Setting the minimum direct gap of YNbO4 (Cmmm) with the pressure: a worked example

Our task concerns YNbO4 (Cmmm). We look for the pressure at which its minimum direct gap is 2.52 eV, within 0.02 eV. The calculations use PBE and run in VASP. Keep in mind that only a few settings are available. They are 0, 3, 6 and 12 GPa.

The first run is at 6 GPa. It gives 2.47 eV. The value falls short of the target. To learn which way to go, we need another point. At 12 GPa we obtain 2.55 eV. The search ends without a match. The target is 2.52 eV. It lies between the results for 6 GPa and 12 GPa, which are neighbouring settings. Neither result is within the tolerance. 12 GPa comes closest, with 2.55 eV. By linear interpolation, the target would be reached at about 9.8 GPa.